**Tuning the mean nearest-neighbour distance of GaBP2 (R3m) by biaxial strain in the (0001) plane**

Target: mean nearest-neighbour distance of GaBP2 (R3m) equal to 2.0985 Å, tolerance 0.0010 Å. Variable: biaxial strain in the (0001) plane. Method: PBE. Program: VASP. Runs are available only at the following settings: -2, -1, 0, +1 and +2 %.

At 0 %, the calculated value is 2.0835 Å. Because stretching a crystal usually moves its atoms apart, and the value obtained so far is too low, the search moves to +2 %. This run gives 2.0980 Å. The search is terminated: the tolerance is satisfied after two runs.